Tuning the band gap of NaLiNb2O6 (R3) by biaxial strain in the (0001) plane

At which biaxial strain in the (0001) plane does the band gap of NaLiNb2O6 (R3) reach 3.142 eV, within 0.008 eV? Calculations with PBEsol in VASP answer this. The data set covers -3.6, -2.4, -1.2 and 0 % and no other settings.

First run: at 0 %, 3.126 eV.

The first result, from an end setting, was too low. Settings on one side are all that is left. We try −1.2 % next. The result is 3.166 eV.

The results for −1.2 % and 0 % lie on either side of 3.142 eV. No setting lies between them. Neither result is within the tolerance. The best one is 0 %, which gives 3.126 eV. A straight line gives about −0.5 % for the target.